# Finding the thickness of a film with (110) faces that gives ZnO (P4_2/mnm) a chosen mean nearest-neighbour distance

This section finds the thickness of a film with (110) faces at which ZnO (P4_2/mnm) has a mean nearest-neighbour distance of 1.912 Å, within 0.002 Å. The runs use PBEsol in CP2K 2026.2. The calculations cover only the settings 5.9, 9.8, 13.7 and 17.6 Å.

The first setting is 13.7 Å. It gives 1.923 Å. The result is too high, but one run cannot show which way to move. A second run at 17.6 Å gives 1.928 Å. The result is further from the target than before. The search turns to 9.8 Å, on the other side. It gives 1.911 Å. With this, the target is reached. Three runs were needed in total.

The table that follows summarises the runs. Their order is the order of calculation.

| thickness (Å) | mean nearest-neighbour distance (Å) |
|---|---|
| 13.7 | 1.923 |
| 17.6 | 1.928 |
| 9.8 | 1.911 |